Our goal here is a volume per atom of 10.636 Å³ for Ti3VO8 (C2/m), within 0.080 Å³. We vary the share of Ti replaced by Hf and calculate each setting with PET-OMat-S in UPET. We can only run calculations at 0, 33.3, 66.7 and 100 %, so those are the settings we have to work with.

We begin with 66.7 %, which gives 11.588 Å³. We're above the target, but with a single run we can't tell which direction helps. So we run at 0 % and get 10.614 Å³. We hit the target at 0 %, with 10.614 Å³, after two runs. An interpolation between the runs gives about 1.5 % for exactly 10.636 Å³.